Using PET-MAD-S 1.6 in UPET, I looked for the strain along [100] under uniaxial stress at which the density of Re3B (Cmcm) equals 19.097 g/cm³ to within 0.006 g/cm³. Only the following settings could be computed: -1.5, -1, -0.5 and 0 %.

At 0 %, the result is 19.056 g/cm³.

So far the value was too low. It is well established that stretching a crystal usually lowers its density, so the next setting to try was −0.5 %, and it gave 19.095 g/cm³.

This is within the tolerance, so the search is over.